### Searching crystals of four elements for a given maximum zone-centre phonon frequency without LO shift

Using the unnamed code with PBEsol, the maximum zone-centre phonon frequency without LO shift is calculated for one of 14 crystals of four elements after another, until one comes within 20.00 cm⁻¹ of 750.16 cm⁻¹. From earlier calculations, the candidates have the following values of mean nearest-neighbour distance.

| candidate | structure | mean nearest-neighbour distance (Å) |
|---|---|---|
| TiWSi2Ge2 | P4mm | 2.6579 |
| CdPtTeSe | P4/mmm | 2.7642 |
| ScAl2GaO6 | P-3m1 | 1.9019 |
| Th2SbIO2 | P4mm | 2.6744 |
| Hf2NbCN2 | P3m1 | 2.2215 |
| In2Ni2SnSb | P-4m2 | 2.6615 |
| ZrHf2Pb3O9 | P4/mmm | 2.2315 |
| In3SbAsP | Cm | 2.6100 |
| CaCdSn2P4 | I-4 | 2.5528 |
| MnFePdSi | F-43m | 2.5156 |
| HfNbCN | P3m1 | 2.2213 |
| RbCeSeO | Pmm2 | 2.5448 |
| AlGa2AsN2 | C222_1 | 2.0332 |
| Ba2InSbO6 | P4/mmm | 2.1822 |

In earlier results for crystals of four elements, the ones with a larger mean nearest-neighbour distance mostly had a lower maximum zone-centre phonon frequency without LO shift. This serves as a guide for the search.

The search starts with CdPtTeSe, which gives 179.39 cm⁻¹. That is below the target. Next comes AlGa2AsN2, with a smaller mean nearest-neighbour distance of 2.0332 Å, and it gives 623.19 cm⁻¹. That is too low, so the next candidate has a smaller mean nearest-neighbour distance: ScAl2GaO6, with 1.9019 Å. It gives 750.57 cm⁻¹. This is the crystal that was being looked for, so the search ends here.